Which of 11 crystals that contain hafnium has a mean nearest-neighbour distance of 2.6362 Å, within 0.0300 Å? To find out, we calculate the mean nearest-neighbour distance with MACE-MPA-0 in MACE 0.3.16 for one candidate after another. The mean atomic mass of each candidate is already known and is listed below.

```
candidate            mean atomic mass (u)
YZrHf2 (P-6m2)                        134
Zr2HfWS8 (C2/m)                        67
Ca2HfNbO6 (P4/mmm)                     45
Hf4Al3C6 (P6_3/mmc)                    67
Hf2TiNbO8 (I-4m2)                      52
CaHf2PbO6 (I-42m)                      70
HfNbSiGeO8 (I-4m2)                     42
Zr3HfAl12 (Amm2)                       48
HfTiSe4 (P2_1/m)                       90
HfTi2NbO8 (Cmm2)                       41
Hf3WMo2C3N3 (P31m)                     82
```

The choice is guided by what earlier results show for crystals that contain hafnium: where the mean atomic mass is higher, the mean nearest-neighbour distance is mostly larger as well. For the first candidate, YZrHf2, the mean nearest-neighbour distance comes out as 3.1745 Å. The value is too high, which points to a lower mean atomic mass. The next choice, Hf3WMo2C3N3 at 82 u, yields 2.1969 Å. Too low. Moving to a higher mean atomic mass, the search takes HfTiSe4, at 90 u, which returns 2.6425 Å. That is within tolerance: HfTiSe4 gives 2.6425 Å. The search is finished after three runs.